### Searching crystals of space group I-42d for a given minimum direct gap

Let's find a crystal among 8 crystals of space group I-42d whose minimum direct gap is 2.3 eV, within 0.1 eV. We run VASP with PBE on one candidate at a time. We start from what earlier calculations tell us about the formation energy of each candidate:

```
candidate  formation energy (eV/atom)
AuBS2                          −0.063
MgSnN2                         −0.344
LiGaS2                         −1.030
ScCuSe2                        −0.975
SiO2                           −2.813
AlAgTe2                        −0.361
AgBS2                          −0.234
SnO2                           −1.311
```

Earlier results give a useful rule for crystals of space group I-42d: where the formation energy is higher, the minimum direct gap is mostly smaller. We let this guide the choice.

We start with ScCuSe2, and its minimum direct gap comes out as 1.3 eV. As the result falls short of the target, SnO2, with a lower formation energy of −1.311 eV/atom, is calculated next and gives 2.3 eV. So this crystal is the one we wanted, and we are done.